### GaInO3 (P6_3/mmc): setting the lattice parameter a by share of Ga replaced by Al

Sought here is the share of Ga replaced by Al that gives GaInO3 (P6_3/mmc) a lattice parameter a of 3.3415 Å within 0.0010 Å. The values come from B3LYP in the unnamed plane-wave code. At settings other than 0, 7.14, 12.5 and 25 %, no runs can be done.

First run: 25 %, giving 3.3270 Å. A first run at the outermost setting fell short, giving a value that was too low. Settings on the opposite side are all that remain. At 12.5 %, the result is 3.3352 Å.

Following a straight line through the last two runs leads to about 2.9 %. At 0 %, nearest to that, the result is 3.3442 Å. From the last two results, a straight line suggests roughly 3.7 %. The nearest choice is 7.14 %, which gives 3.3391 Å. Neither 0 % nor 7.14 % hits the target of 3.3415 Å within the tolerance, although the two neighbouring settings bracket it. With 3.3391 Å, 7.14 % comes closest. On a straight line between their results, the target falls at about 3.8 %.